# The density of crystals of space group P4/nmm that contain germanium: a screening

Calculations with MACE-MPA-0 in MACE, one candidate at a time, should find which of 11 crystals of space group P4/nmm that contain germanium has a density of 4.170 g/cm³ within 0.300 g/cm³.

The table below lists the mean atomic mass of each candidate, which is already known:

<table>
<tr><th>candidate</th><th>mean atomic mass (u)</th></tr>
<tr><td>BaIrGe</td><td>134</td></tr>
<tr><td>ZnGeO2</td><td>43</td></tr>
<tr><td>HfGeN2</td><td>70</td></tr>
<tr><td>TaPtGe</td><td>150</td></tr>
<tr><td>TiGe</td><td>60</td></tr>
<tr><td>TaNiGe</td><td>104</td></tr>
<tr><td>PdSiGe</td><td>69</td></tr>
<tr><td>TiRuGe</td><td>74</td></tr>
<tr><td>CaBe2Ge2</td><td>41</td></tr>
<tr><td>PdMoGe</td><td>92</td></tr>
<tr><td>TaPdGe</td><td>120</td></tr>
</table>

Earlier results for crystals of space group P4/nmm that contain germanium show that those with a higher mean atomic mass mostly have a higher density, and this guides the choice of the next candidate.

The search starts with TaNiGe, whose density comes out as 10.999 g/cm³. Since the value is too high, we choose CaBe2Ge2, with a lower mean atomic mass of 41 u. The calculation gives 4.193 g/cm³. This crystal is therefore the one the search looks for.